This page records a search for the biaxial strain in the (0001) plane that brings the minimum direct gap of Si3Ge3N8 (P-6) to 2.61 eV (tolerance 0.03 eV), using PBEsol as implemented in Quantum ESPRESSO 7.5. The crystal structures used here had previously been relaxed with PBE. Calculations are available only at -1.5, -0.75, 0, +0.75 and +1.5 %.

The value obtained at 0 %, the starting point, is 2.96 eV. The result lies too high, and one run alone does not indicate the direction of change. A second calculation at -1.5 % yields 3.21 eV.

The last two runs, joined by a straight line, point to approximately +2.10 %. At +1.5 %, the closest available setting, the value is 2.61 eV. As this lies within the tolerance around the target value, 2.61 eV, the search stops here after three runs.